### Selecting from films that contain cadmium by ionisation energy

The target is an ionisation energy of 5.16 eV within 0.10 eV. Candidates are 15 films that contain cadmium, calculated successively with r2SCAN in the unnamed code.

From earlier calculations, the candidates have the following band gaps:

```
candidate	crystal structure	film	band gap (eV)
Cd6TeS5(100)	C2	6.3 Å	1.899
Zn4CdTeSe4(010)	Imm2	6.2 Å	1.499
CdGeAs2(110)	–	8 Å, As at the surface	0.796
CdHClO(11-20)	P6_3mc	5.5 Å	3.486
CdGeN2(010)	Pna2_1	10.3 Å	1.332
V2Cd2O7(110)	C2/m	16.6 Å	2.983
CdSiBi2(110)	I-42d	9.2 Å	0.161
CsCd4As3(11-20)	R-3m	4.5 Å	1.405
BaCdPF(100)	P4/nmm	8.7 Å	1.448
Cd2HgSeS2(010)	Cm	4.1 Å	2.045
ZnCd4Te4Se(100)	I-4m2	6.7 Å	1.658
Cd5TeSeS3(11-20)	R3m	6.4 Å	1.954
MgCd4Te4S(010)	Cm	9.1 Å	2.094
CdSb(010)	Pbca	8.4 Å	0.953
CdTe(10-10)	wurtzite	12.1 Å	1.674
```

For films that contain cadmium, earlier results link a larger band gap mostly to a higher ionisation energy. This guides the selection.

The calculation begins with ZnCd4Te4Se(100) and yields 5.47 eV. The result exceeds the target. Next is BaCdPF(100), with a smaller band gap of 1.448 eV, which yields 3.72 eV. To raise the result, the next candidate has a larger band gap: Zn4CdTeSe4(010) at 1.499 eV, yielding 5.18 eV. This is the crystal sought, found after three runs.